Search over biaxial strain in the (001) plane for a target maximum zone-centre phonon frequency without LO shift in MgZnO2 (Pmn2_1)

We looked for the biaxial strain in the (001) plane at which MgZnO2 (Pmn2_1) has a maximum zone-centre phonon frequency without LO shift of 530.99 cm⁻¹, to within 1.00 cm⁻¹, using PBE in VASP 6.6.1. Runs were only possible at -0.8, 0, +0.8 and +1.6 %.

The search began at -0.8 %. The result was 538.58 cm⁻¹. After the first run at the end of the range gave too high a value, the only settings left were on one side of it. We ran 0 % next. The result was 531.58 cm⁻¹. The value was within the tolerance, so we stopped after two runs.